We search 11 crystals of space group C2/m for a maximum zone-centre phonon frequency without LO shift of 435.02 cm⁻¹ within 20.00 cm⁻¹, running rVV10 in the unnamed plane-wave code for one candidate after another.

The mean nearest-neighbour distance of each candidate is known from earlier calculations:

```
candidate     mean nearest-neighbour distance (Å)
In2Bi2Sb2Te9                                 3.06
MnPS3                                        2.17
MnZnBr2Cl2                                   2.56
BiBr                                         2.99
Zr2TiTe6                                     2.87
InSbS                                        2.68
Al2Se5                                       2.45
Nb2PdSe2S4                                   2.47
GaTe                                         2.60
TaBr3O                                       2.37
MnNiBr2Cl2                                   2.52
```

The choice of candidate follows a trend seen in earlier results for crystals of space group C2/m: a larger mean nearest-neighbour distance mostly comes with a lower maximum zone-centre phonon frequency without LO shift.

First, MnZnBr2Cl2 is calculated, giving a maximum zone-centre phonon frequency without LO shift of 231.93 cm⁻¹.

The result is below the target. We move to a smaller mean nearest-neighbour distance and try TaBr3O (2.37 Å), which gives 784.51 cm⁻¹.

The last two results, on a straight line, reach the target at a mean nearest-neighbour distance of about 2.49 Å. We take Nb2PdSe2S4 (2.47 Å), the nearest remaining, and get 357.06 cm⁻¹.

A straight line through the two latest results suggests a mean nearest-neighbour distance of about 2.45 Å. The next run is for Al2Se5, at 2.45 Å, and gives 425.81 cm⁻¹.

With this result, the sought crystal is found and the search is complete.